At what pressure does the band gap of Mg3Zn2O5 (R-3m) come to 2.307 eV (within 0.010 eV)? To find out, we ran PBEsol calculations in FLEUR MaX-R8.1. Before these calculations, all structures were relaxed with PBE. Only a fixed set of settings is available for runs, namely 0, 2, 4 and 8 GPa.

The first result, at 0 GPa, is 2.184 eV. The first run already used the setting at one end of the range, and the result came out too low. That leaves only the settings on one side, so the next run uses 2 GPa, which gives 2.250 eV. From a straight line through the last two points, the target should be at roughly 3.7 GPa. At 4 GPa, the nearest setting, we get 2.314 eV. With that, the result is inside the tolerance and no further runs are needed.